**Crystals of three elements: selection by net spin moment per atom**

This search covers 8 crystals of three elements. The target is a net spin moment per atom of 0.30 μB, within 0.03 μB, calculated with RPBE in the unnamed plane-wave code for one candidate at a time. The table below lists the volume per atom for each candidate, taken from earlier calculations.

```
candidate,volume per atom (Å³)
Ni2CuIr3 (P3m1),13.47
NiPt2Ru (P4/mmm),14.59
TiAlCo2 (P4/mmm),12.76
Ni2AgIr3 (P3m1),14.32
FeCo2Si (Heusler),11.41
VCo2Si (Heusler),11.66
NiAg2Ru (P4/mmm),15.60
CrCo2Si (Heusler),11.43
```

For crystals of three elements, previous results indicate that the net spin moment per atom is mostly smaller where the volume per atom is larger. Candidates are chosen accordingly.

Starting with CrCo2Si, the result is 1.00 μB. The value lies above the target. The next candidate has a larger volume per atom: Ni2AgIr3, at 14.32 Å³, which gives 0.31 μB. The calculation for Ni2AgIr3 gives 0.31 μB, which meets the target after two runs.